**Lattice parameter c of ZnCdSe2 (P-4m2) as a function of pressure**

For ZnCdSe2 (P-4m2), the pressure is varied until the lattice parameter c is within 0.01 Å of 5.79 Å. The runs use PBEsol+D3 in GPAW. Only the following settings can be computed: 0, 2, 4 and 6 GPa.

The first run, at 0 GPa, gives 5.84 Å. The value so far is too high. Since pressure usually shortens the lattice parameters, the next setting is 4 GPa, which gives 5.75 Å.

A straight line through the last two runs reaches the target at about 2.2 GPa. The nearest available setting is 2 GPa, which gives 5.79 Å. With this result the target of 5.79 Å is met within the tolerance, after three runs in total.